Here the question is at which pressure the density of Zr2TiPb3O9 (Amm2) comes to 7.978 g/cm³ (within 0.020 g/cm³). Calculations with PBE in the unnamed plane-wave code provide the answer. Runs are available at 0, 2, 4 and 6 GPa and at no other settings.

A first run at 0 GPa returns 7.707 g/cm³. The value so far is too low. Since pressure raises the density, the next run moved to 4 GPa, which gave 7.968 g/cm³. The result falls within the tolerance, so this setting is the one we keep.